The target is a volume per atom of 13.30 Å³ for ZrHfCo4Si4 (C2/m), with a tolerance of 0.02 Å³. We vary the biaxial strain in the (100) plane and compute each setting with PET-OMAD-S in UPET 0.3.1. Runs are possible only at -0.75, 0, +0.75 and +1.5 %, and the search therefore stays within this set.

The first run, at 0 %, gives 13.06 Å³. So far the value is too low. We know that stretching a crystal usually gives it more volume. The next run therefore uses +0.75 % and returns 13.18 Å³. A straight line through the last two runs reaches the target at about +1.50 %. The nearest available setting is +1.5 %, and it gives 13.30 Å³. That meets the tolerance, so no further run is needed.